Calculations with PET-MAD-S 1.6 in UPET 0.3.1 are used to find the biaxial strain in the (001) plane that brings the strain normal to the plane of Cs2SnCl6 (Fm-3m) to -0.76 %, within 0.20 %. Calculations can be done at -1.5, -0.75, +0.75 and +1.5 % and at no other setting.

At +1.5 %, the first run gives -1.68 %. It is known that a crystal that is stretched in a plane usually gets thinner across it. With the current value too low, the search continues at +0.75 %, which yields -0.86 %. This agrees with -0.76 % to within the tolerance, and the search is complete.